At which biaxial strain in the (001) plane does the density of IrMoGe2 (P2_1) come to 11.949 g/cm³, within 0.010 g/cm³? The question was answered with MACE-MPA-0 calculations carried out in MACE. Runs are available at -2.4, -1.6, -0.8 and 0 % and at no other settings, which means the setting in question can only be one of these.

At 0 %, the first value obtained is 11.879 g/cm³. It is known that stretching a crystal usually lowers its density. With the current value too low, this pointed the search toward −1.6 %, and the run there gave 12.015 g/cm³. A straight line through the last two runs reaches the target at about −0.82 %, so the nearest available setting, −0.8 %, is taken next and gives 11.951 g/cm³. This lies within the tolerance, so the search ends here after three runs.